## Finding the share of Ge replaced by Si that gives Pt3Ge2 (Cmcm) a target volume per atom

Using VASP at the PBE level, we search for the share of Ge replaced by Si that brings the volume per atom of Pt3Ge2 (Cmcm) to 16.674 Å³ within 0.070 Å³. Runs are available at 0, 25, 50, 75 and 100 % and at no intermediate values.

We start at 100 % and obtain 15.307 Å³. Starting from the outermost setting produced a result that was too low. This leaves one side of the range, and 75 % is tried next, giving 15.676 Å³. From a straight line through the two latest results, the target lies near 7 %. We use 0 %, the closest setting, and obtain 16.657 Å³. This lies within the tolerance of the target, so the search ends after three runs.